At which biaxial strain in the (110) plane does the density of BAs (zinc blende) reach 5.303 g/cm³, within 0.020 g/cm³? Calculations with r2SCAN in GPAW 26.7.0 are used to find it. Only the settings -1.2, 0, +1.2 and +2.4 % are available for runs.

The search begins at +2.4 %, which gives 4.984 g/cm³. The search moves to +1.2 %, because the value is too low and stretching a crystal usually lowers its density. At +1.2 % the result is 5.090 g/cm³.

A linear estimate from the last two runs puts the target near -1.2 %. The next run is at -1.2 %, the closest setting available, and gives 5.306 g/cm³. This is within the tolerance, and the search ends after three runs.

For reference, the runs described so far, in the order they were made:

\begin{tabular}{lr}
\hline
strain (\%) & density (g/cm³) \\
\hline
2.4 & 4.984 \\
1.2 & 5.090 \\
-1.2 & 5.306 \\
\hline
\end{tabular}